The aim is to identify one of 10 crystals that contain nitrogen with a band gap of 4.33 eV, accurate to 0.20 eV, and LDA calculations in GPAW are carried out candidate by candidate. All crystals were first relaxed at the HSE06 level, and these structures were then used throughout. The following table records the mean atomic mass, already known for every candidate.

```
candidate          mean atomic mass (u)
Mg2SbN3 (Cmc2_1)                  35.40
YMgNO (P4/mmm)                    35.80
Li2SeC2SN2 (Pm)                   22.12
CuCSN (P6_3mc)                    30.41
Ba3ZnN2O (P4/mmm)                 74.48
AlN (rock salt)                   20.49
CaHfN2 (R-3m)                     61.65
CaNbNO2 (P4mm)                    35.80
SiC2N4 (Pn-3m)                    15.45
Al3Si5N9O (Pbcm)                  20.19
```

Among crystals that contain nitrogen, earlier results indicate that a higher mean atomic mass mostly goes together with a smaller band gap, which served as a guide in selecting the next candidate.

The first candidate is Li2SeC2SN2, whose band gap comes out as 3.97 eV.

Since the target is undershot, the next candidate is SiC2N4, whose mean atomic mass is lower at 15.45 u, and it returns 4.22 eV.

The crystal thus satisfies the requirement, and the search concluded after two runs.